### Screening crystals of space group Pmmm by maximum zone-centre phonon frequency without LO shift

Goal: a maximum zone-centre phonon frequency without LO shift of 418.5 cm⁻¹, to within 20.0 cm⁻¹. The candidates are 12 crystals of space group Pmmm. PET-MAD-S 1.6 calculations in UPET 0.3.1 are run for one at a time. Below is the bulk modulus of each candidate, taken from earlier calculations.

<table>
<tr><th>candidate</th><th>bulk modulus (GPa)</th></tr>
<tr><td>TiTaSi2</td><td>147</td></tr>
<tr><td>TiTa2NbAl12</td><td>120</td></tr>
<tr><td>ZrTa3C4</td><td>245</td></tr>
<tr><td>CsKCa2P2</td><td>27</td></tr>
<tr><td>LiY2Zn8In</td><td>69</td></tr>
<tr><td>ZnCu2Hg</td><td>105</td></tr>
<tr><td>CsPbICl2</td><td>17</td></tr>
<tr><td>TaVSi2</td><td>162</td></tr>
<tr><td>Ru3WO8</td><td>244</td></tr>
<tr><td>Ta2NbAl12W</td><td>133</td></tr>
<tr><td>CdHg2SnTe4</td><td>48</td></tr>
<tr><td>Mg2Sn2Te3S</td><td>47</td></tr>
</table>

Earlier results for crystals of space group Pmmm show a trend. Those with a higher bulk modulus mostly have a higher maximum zone-centre phonon frequency without LO shift. This guides the choice. First up: CdHg2SnTe4, with a maximum zone-centre phonon frequency without LO shift of 115.8 cm⁻¹. Below target, so the search turns to a higher bulk modulus. TaVSi2 has 162 GPa and gives 428.8 cm⁻¹. The result matches 418.5 cm⁻¹ within the tolerance. The search among the crystals stops here.